Among 10 crystals of space group Immm, we look for one whose band gap comes to 0.976 eV, with a tolerance of 0.100 eV. We compute the band gap candidate by candidate, using HSE06 in VASP. Before these calculations, we relax the crystal structures with r2SCAN.

We already know the mean atomic mass of all candidates, as the following table shows.

| candidate | mean atomic mass (u) |
|---|---|
| Mg5Zn2O7 | 26.02 |
| Mg5Se4S | 46.95 |
| WSi3O8 | 33.01 |
| ZrSi2O6 | 27.04 |
| Hf3GaN2 | 105.53 |
| Sr3Cu2O5 | 46.99 |
| Ag3SCl2 | 71.10 |
| Ge3PbO8 | 46.09 |
| SiGeSn2O8 | 38.84 |
| Mg5Zn2Se7 | 57.51 |

For crystals of space group Immm, earlier results link a higher mean atomic mass to a smaller band gap in most cases, and this guides the choice.

The first candidate is Ge3PbO8, and its band gap is 2.292 eV. To bring the result down, we look for a crystal with a higher mean atomic mass. Ag3SCl2, at 71.10 u, gives 0.000 eV. Drawing a straight line through the last two points, we find the target at a mean atomic mass of roughly 60.45 u. We choose Mg5Zn2Se7, whose mean atomic mass of 57.51 u lies closest, and obtain 1.028 eV. The search stops here, after three runs, because this crystal meets the target closely enough.